We searched for the pressure at which H5C7 (P2_1) had a volume per atom of 8.241 Å³, allowing a deviation of 0.080 Å³. All runs used optB88-vdW in SIESTA 5.4.2. We could only run calculations at 0, 1.5, 3 and 6 GPa, so we limited the search to these settings.

We started at 6 GPa and got 7.516 Å³. We were too low at this stage. Since pressure lowers the volume per atom, we moved to 1.5 GPa, on the side that should correct this. That run gave 8.495 Å³. The last two runs defined a straight line, which met the target at about 2.7 GPa. We chose 3 GPa as the nearest setting, and it gave 8.081 Å³. No available setting gave a value within the tolerance. The target of 8.241 Å³ was between the results for 1.5 GPa and 3 GPa, and since these two were neighbours, there was nothing left to test between them. We recorded 3 GPa as the closest, with 8.081 Å³, and noted that a straight line between the two results crossed the target at about 2.4 GPa.